Which of 14 crystals of two elements has a density of 13.520 g/cm³, within 0.500 g/cm³? To find out, the density is calculated with SCAN in VASP 6.6.1, one candidate at a time. What is known in advance is the mean atomic mass of each candidate, given in the following table.

| candidate | mean atomic mass (u) |
|---|---|
| HgS (wurtzite) | 116.33 |
| LaRu2 (cubic Laves) | 113.68 |
| ScN (P6_3/mmc) | 29.48 |
| TaAl2 (P6/mmm) | 78.30 |
| AuPb2 (I4/mcm) | 203.79 |
| NiIr (R-3m) | 125.46 |
| ZrPb3 (I4/mmm) | 178.21 |
| NbRu (CsCl type) | 96.99 |
| Si5Ge3 (Cmm2) | 44.79 |
| Ti3Hg (Cu3Au type) | 86.05 |
| LaCl3 (Fm-3m) | 61.31 |
| WC (WC type) | 97.93 |
| BP (zinc blende) | 20.89 |
| YP (rock salt) | 59.94 |

Earlier results for crystals of two elements show that those with a higher mean atomic mass mostly have a higher density. This guides the choice of the next candidate. We begin with LaRu2. Its density comes out as 10.122 g/cm³. The result lies below the target. We move to a crystal with a higher mean atomic mass, ZrPb3 (178.21 u), and get 11.223 g/cm³. The value is below the target, so the next choice is AuPb2, with a higher mean atomic mass of 203.79 u, and it gives 13.214 g/cm³. The value lies within the tolerance, which makes this crystal the answer to the search.